## Solving for pressure: the band gap of ZnAg2SnS4 (I-4)

For ZnAg2SnS4 (I-4), we search for the pressure at which the band gap equals 1.022 eV within 0.008 eV. All runs use r2SCAN+rVV10 in VASP. All structures were relaxed with HSE06 before these calculations. The set of possible settings consists of 0, 2, 4 and 8 GPa and nothing in between.

A first run at 0 GPa returns 0.966 eV. We start at the end of the available settings, and the value comes out too low. The remaining settings all lie on one side, so we take 4 GPa next and find 1.045 eV. A linear estimate puts the target at about 2.8 GPa. The closest available setting is 2 GPa, which yields 1.006 eV. The target 1.022 eV lies between the results for 2 GPa and 4 GPa, which are neighbouring settings, but neither result falls within the tolerance. The closest is 2 GPa, with 1.006 eV. A straight line between the two results reaches the target at about 2.8 GPa.

Below, the runs appear in the order in which we perform them.

| pressure (GPa) | band gap (eV) |
|---|---|
| 0 | 0.966 |
| 4 | 1.045 |
| 2 | 1.006 |